## How a crystal with a target minimum direct gap is picked out from crystals that contain magnesium

Among 12 crystals that contain magnesium, the one with a minimum direct gap of 3.8 eV is to be found, to within 0.1 eV. The candidates are calculated one at a time in VASP 6.6.1 with PBE+D4. The crystal structures used here had been relaxed beforehand with a different method, PBE.

The mean atomic mass of each candidate is already known and is listed in the following table.

```
candidate	structure	mean atomic mass (u)
MgZn2Cd3S6	P3m1	57.1
CaMgH4	P2_1/m	11.4
MgZnCd2O4	Pm	47.3
MgCu2Si2O6	R-3	27.6
Na2MgSi2O6	R-3	20.2
Mg2ZnO3	Immm	27.0
MgCdSeS	P3m1	61.9
Mg4As2O9	P-3c1	26.1
Li2MgSi2O6	R-3	17.3
MgO	P6_3mc	20.2
Mg5TeSe3S	Imm2	51.8
MgCdSe2	P3m1	73.7
```

Earlier results for crystals that contain magnesium show that those with a higher mean atomic mass mostly have a smaller minimum direct gap. This is used to guide the choice of the next candidate.

1. The calculation is first made for MgZn2Cd3S6, giving 1.4 eV.
2. The result lies below the target. For this reason Li2MgSi2O6 is taken next, as its mean atomic mass is lower (17.3 u). A value of 3.8 eV is obtained.

The crystal that was sought has thus been found.